Find which of 14 point defects in crystals that contain niobium has a substitution energy within 0.20 eV of 5.51 eV. Each candidate is calculated in turn, using r2SCAN+rVV10 in the unnamed plane-wave code. We begin with the change in volume per atom of each candidate, known from earlier calculations.

```
candidate    crystal structure                                                              defect  change in volume (%)
Nb2Ni                   I4/mcm                                          Mo-doped, cell of 24 atoms                  −0.7
Nb4WMo3                 P4/mmm                                          Mn-doped, cell of 32 atoms                  −0.8
TaNbO5                      Pm                                          Cl-doped, cell of 28 atoms                   0.7
NbWS4                    P-6m2                                          Bi-doped, cell of 24 atoms                   4.1
NbW3Se8                  P-6m2                                           S-doped, cell of 36 atoms                  −0.5
NbVO5                       Cm                                          Ta-doped, cell of 28 atoms                  −0.3
Nb3Pt                    Pm-3n                                          Ni-doped, cell of 32 atoms                  −0.7
Hf2Ti5NbSi8               Pmm2                                          Na-doped, cell of 32 atoms                   0.6
TiNb2Mo3                P4/mmm                                          Hf-doped, cell of 24 atoms                   0.6
NbGa2SbO8                   Cm                                          Si-doped, cell of 48 atoms                  −0.6
Sr2NbAlO6                Fm-3m                                          Ga-doped, cell of 40 atoms                   1.0
Nb2W                     P-3m1  Ta-doped, +1% biaxial strain in the (0001) plane, cell of 27 atoms                   0.3
Nb3Sn                    Pm-3n                                          Bi-doped, cell of 32 atoms                   0.4
NbMoN2                   P-6m2                                          Ti-doped, cell of 36 atoms                  −0.4
```

Earlier results for point defects in crystals that contain niobium show that those with a larger change in volume per atom mostly have a higher substitution energy. This guides the choice. The calculation for Ta-doped Nb2W, taken first, gives 0.05 eV. Too low. We therefore take Bi-doped NbWS4, whose change in volume per atom is larger (4.1 %), and obtain 5.53 eV. The result agrees with the target of 5.51 eV within the tolerance, so this is the crystal sought.